The question: at which strain along [0001] under uniaxial stress does the mean nearest-neighbour distance of Si7PbC8 (P3m1) reach 1.8760 Å, within 0.0020 Å? We answer it with PBE calculations in VASP 6.6.1. The setting is limited to a fixed set. It can take -3, -2, -1 and 0 %, and nothing in between.

The first run is at 0 %. It gives 1.9074 Å.

The value so far is too high. Since stretching a crystal usually moves its atoms apart, the next setting is -2 %. It gives 1.8853 Å.

The linear estimate from the last two runs is about -2.8 %. We take -3 %, the closest available setting. The result is 1.8751 Å.

This meets the target. At -3 %, the value is 1.8751 Å. The search took three runs.

All runs so far are collected in the table below, in order.

| strain (%) | mean nearest-neighbour distance (Å) |
|---|---|
| 0 | 1.9074 |
| -2 | 1.8853 |
| -3 | 1.8751 |